Using VASP 6.6.1 with SCAN, the density was computed candidate by candidate to find which of 9 crystals of space group P-4m2 comes to 8.3 g/cm³ within 0.1 g/cm³.

Already available for all candidates is the mean atomic mass, as listed here.

```
candidate  mean atomic mass (u)
TiWC2                     63.93
GaIn5N6                   60.66
Ga2PN                     46.11
Ga3InN4                   47.50
Ga3InP4                   55.99
Ga3InAs4                  77.96
GaBAs2                    57.59
MgZnS2                    38.45
Si7Ge                     33.65
```

Earlier results for crystals of space group P-4m2 show that those with a higher mean atomic mass mostly have a higher density. This trend guided the choice of candidates. To begin, Ga2PN is taken, giving a density of 5.0 g/cm³. Since the value is below the target, the next choice is TiWC2, whose mean atomic mass is higher at 63.93 u. The result is 8.3 g/cm³. Because this result lies within the tolerance, this crystal is the one sought, identified after two runs.